At which biaxial strain in the (001) plane does the volume per atom of Rb2TeCl6 (Fm-3m) come to 31.690 Å³, within 0.070 Å³? This is determined here by calculations with PBE, carried out in VASP. Runs can be performed at -3.6, -2.4, -1.2 and 0 %, and at no settings in between.

A first calculation at 0 % returns 32.564 Å³.

At this point the result is too high. It is known that stretching a crystal usually gives it more volume. This points the search toward −2.4 %, where the value is 31.689 Å³. This is within the tolerance of the target, so the search ends here.